Matching a chosen minimum direct gap among crystals that contain aluminium: a worked exercise

The task is to find, among 10 crystals that contain aluminium, a crystal with a minimum direct gap of 1.43 eV, within 0.20 eV. The minimum direct gap is computed for one candidate after another, using PBE0@PBE in GPAW. All crystal structures had been optimized with PBEsol before the calculations.

The mean atomic mass of each candidate is already known. It is listed below.

\begin{tabular}{lrr}
\hline
candidate & structure & mean atomic mass (u) \\
\hline
AlIn2Sb3 & I-4m2 & 103.7 \\
Al2AsP & F-43m & 40.0 \\
Al2Ge2O7 & C2/c & 28.3 \\
AlGa2P3 & Imm2 & 43.2 \\
Al2SbAs & R3m & 62.7 \\
YAl2InN4 & P-42m & 39.2 \\
LaAlO3 & R-3c & 42.8 \\
AlInAs2 & P-4m2 & 72.9 \\
LaAlInN3 & P3m1 & 53.8 \\
AlGaAsP & Pmm2 & 50.7 \\
\hline
\end{tabular}

For crystals that contain aluminium, earlier results link the mean atomic mass to the minimum direct gap. A higher mean atomic mass mostly comes with a smaller minimum direct gap. The search follows this trend.

A first calculation for AlInAs2 yields a minimum direct gap of 2.07 eV. This is too high. So we choose a crystal with a higher mean atomic mass: AlIn2Sb3, with 103.7 u. It gives 1.44 eV. The result agrees with the target 1.43 eV within the tolerance. The search ends with this crystal after two runs.